Matching a target estimated Vickers hardness among crystals that contain aluminium

Which of 13 crystals that contain aluminium had an estimated Vickers hardness of 6.38 GPa, to within 0.10 GPa, was determined by calculating one candidate at a time with PET-OMat-S+D3(BJ) in UPET. Values of the mean nearest-neighbour distance, taken from earlier calculations, were available for all candidates and are listed below.

| candidate | structure | mean nearest-neighbour distance (Å) |
|---|---|---|
| AlGa5Sb6 | Cm | 2.6545 |
| AlIn3Sb3P | R3m | 2.5889 |
| AlGa2In2P5 | C2 | 2.4039 |
| AlGa4AsP4 | Cm | 2.3657 |
| AlIn2As2P | I-4m2 | 2.5131 |
| Al3In3As5P | P3m1 | 2.4888 |
| Al3Ga2InSb6 | C2 | 2.6704 |
| Al5As4P | Cm | 2.4178 |
| GaAlSb2 | Cm | 2.6574 |
| Al3In2AsP4 | R3m | 2.3971 |
| Al7Sb3As3P | P1 | 2.4710 |
| Al2AsP | Pmn2_1 | 2.3818 |
| Al2Ga5InP8 | Cm | 2.3663 |

For crystals that contain aluminium, earlier results showed that the estimated Vickers hardness was mostly lower where the mean nearest-neighbour distance was larger. The search made use of this.

First, AlIn2As2P was calculated, giving 4.53 GPa.

Since the value was below the target, the search moved to a smaller mean nearest-neighbour distance with AlGa4AsP4, at 2.3657 Å, which gave 7.20 GPa.

The linear estimate from the last two results pointed to a mean nearest-neighbour distance of about 2.4110 Å, and Al5As4P, whose mean nearest-neighbour distance was 2.4178 Å, came closest of the remaining crystals. It gave 6.08 GPa.

A linear estimate through the last two results suggested a mean nearest-neighbour distance near 2.4038 Å. The nearest remaining candidate, AlGa2In2P5 at 2.4039 Å, yielded 5.92 GPa.

With AlGa2In2P5, the result went the wrong way despite the rule of thumb, which showed that the mean nearest-neighbour distance alone did not settle the matter. The search was continued. Since the value was below the target, the search moved to a smaller mean nearest-neighbour distance with Al2AsP, at 2.3818 Å, which gave 6.42 GPa.

The result matched the target of 6.38 GPa within the tolerance, so this crystal was the one sought.